This search aims to find which of 8 crystals with the wurtzite structure reaches an elastic constant C13 of 96.73 GPa, to within 0.40 GPa. The calculations use PET-OMAD-S in UPET, one crystal after another.

Earlier calculations already provide the mean nearest-neighbour distance of each candidate, listed in the table below.

```
candidate  mean nearest-neighbour distance (Å)
GaP                                       2.35
ZnTe                                      2.63
LiI                                       2.74
HgTe                                      2.82
CdTe                                      2.81
AlAs                                      2.46
MgO                                       1.98
GeSn                                      2.64
```

Earlier results for crystals with the wurtzite structure offer a useful guide: among them, a larger mean nearest-neighbour distance mostly goes with a lower elastic constant C13. That pattern shapes the choice of which candidate to try.

The first candidate is GeSn, and its elastic constant C13 comes out at 28.74 GPa. The result falls short, which calls for a crystal with a smaller mean nearest-neighbour distance. The choice falls on MgO, at 1.98 Å, and the calculation gives 96.96 GPa. The result sits close enough to the target to settle the matter, and the search ends with this crystal after two runs.